**Target effective electron mass within crystals that contain nitrogen**

Among 13 crystals that contain nitrogen, one with an effective electron mass of 0.493 mₑ, within 0.020 mₑ, is sought. Each candidate gets its own PBEsol calculation in CP2K. Earlier calculations give the band gap of every candidate:

| candidate | band gap (eV) |
|---|---|
| HfCdN2 (P3m1) | 1.2 |
| B3P2N (Cmc2_1) | 0.6 |
| Ga2InN3 (Imm2) | 0.6 |
| KN3 (R-3m) | 4.3 |
| ScAl2GaN4 (Cm) | 2.9 |
| ScGaIn4N6 (C2/m) | 0.4 |
| LiPN2 (I-42d) | 3.7 |
| SiC5N8 (I-4) | 2.7 |
| Al2InN3 (Imm2) | 1.7 |
| La3GeN3O2 (Fmm2) | 1.8 |
| Si3Ge3N8 (C2) | 2.6 |
| CaTaNO2 (P4/mmm) | 0.5 |
| AlGa2P2N (I-4m2) | 0.6 |

The choice follows earlier results for crystals that contain nitrogen: those with a larger band gap mostly have a larger effective electron mass as well.

ScAl2GaN4 is calculated first and gives 0.281 mₑ.

To raise the result, the next crystal has a larger band gap: LiPN2, at 3.7 eV. Its calculation gives 0.495 mₑ.

Close enough to 0.493 mₑ, so this crystal is the one looked for.